Calculations with r2SCAN in the unnamed code were made, one candidate at a time, to find which of 12 crystals that contain caesium reached an effective hole mass of 0.840 mₑ, within 0.070 mₑ.

Before the search, the band gap of every candidate was available from earlier work, and these values were tabulated as follows.

| candidate | structure | band gap (eV) |
|---|---|---|
| CsIBr2 | R-3m | 2.15 |
| CsF | rock salt | 6.14 |
| Cs3RbPb4Br12 | Pm | 3.26 |
| Cs2RbSn3I9 | P-3m1 | 0.45 |
| CsGeBr3 | cubic perovskite | 0.75 |
| Cs3SrPb2Cl9 | P-3m1 | 3.82 |
| CsRbPb2I6 | Pmn2_1 | 2.85 |
| Cs2Sn2Br5Cl | Pmc2_1 | 2.84 |
| Cs3Rb2Ca2As3 | Imm2 | 0.64 |
| Cs2CuAgO2 | C2/m | 1.41 |
| CsLiTaNbO6 | R3m | 3.25 |
| Cs2AgSbCl6 | Fm-3m | 1.64 |

Among crystals that contain caesium, earlier results had shown that a larger band gap was mostly accompanied by a larger effective hole mass. I used this to choose the next candidate.

The first candidate was CsRbPb2I6, whose effective hole mass came out as 0.922 mₑ. The value exceeded the target, and Cs2Sn2Br5Cl, whose band gap of 2.84 eV was smaller, was calculated next. It gave 1.346 mₑ. The calculation for Cs2Sn2Br5Cl did not follow the rule of thumb and led away from the target, so the band gap was not the only factor. Further candidates were then tried. As the result lay above the target, Cs2CuAgO2 was taken next for its smaller band gap of 1.41 eV, and it gave 0.818 mₑ. After three runs, Cs2CuAgO2 was found to meet the target with 0.818 mₑ.